### Identifying a candidate with the required minimum direct gap among crystals that contain zinc

The aim is to find which of 14 crystals that contain zinc has a minimum direct gap of 1.7 eV, to within 0.1 eV. The minimum direct gap is calculated for one candidate at a time with WC in SIESTA. Prior to these calculations, all structures had been relaxed using PBEsol.

The candidates, with their previously known mean atomic masses, are these:

| candidate | mean atomic mass (u) |
|---|---|
| MgZn4O5 (I-4m2) | 36.58 |
| ZnS (wurtzite) | 48.72 |
| ZnCdHgTe3 (Imm2) | 126.86 |
| ZnCd2Te2Se (P3m1) | 104.06 |
| ZnBe3Se2S2 (R3m) | 39.31 |
| ZnCd3Se3S (Cm) | 83.95 |
| Ba2ZnH6 (I4/mmm) | 38.45 |
| Ca5Zn2O7 (C2/m) | 31.65 |
| ZnSiO3 (C2/m) | 28.29 |
| ZrZnCu2S4 (I-42m) | 51.49 |
| MgZn2CdO4 (P3m1) | 41.43 |
| Zn3SeS2 (P3m1) | 56.54 |
| ZnCd2SeS2 (Imm2) | 72.22 |
| MgZnCdO3 (Cmc2_1) | 41.68 |

In earlier work on crystals that contain zinc, those with a higher mean atomic mass were mostly found to have a smaller minimum direct gap. Candidates are picked with this in mind.

Ba2ZnH6 is taken first, and its minimum direct gap is 2.4 eV. With the value above the target, a candidate with a higher mean atomic mass is needed, and Zn3SeS2 (56.54 u) gives 1.7 eV. The result is within tolerance of the target, which identifies this as the crystal sought.